I wanted to find the biaxial strain in the (11-20) plane at which CoPdSO (R3m) has an in-plane stress of 6.61 GPa (tolerance 0.70 GPa), so I ran VASP 6.6.1 with PBEsol at several settings. Runs are possible only at -2, -1, +1 and +2 %.

Starting at -2 %, I got a value of -7.67 GPa.

The last result was too low, and since more stretching needs more tensile stress, -1 % was the sensible next setting. That run gave -3.70 GPa.

The last two runs, joined by a straight line, point to about +1.6 %. I went with +2 %, the closest I could do, which gave 6.79 GPa.

This is close enough to 6.61 GPa, and the search ended with that run.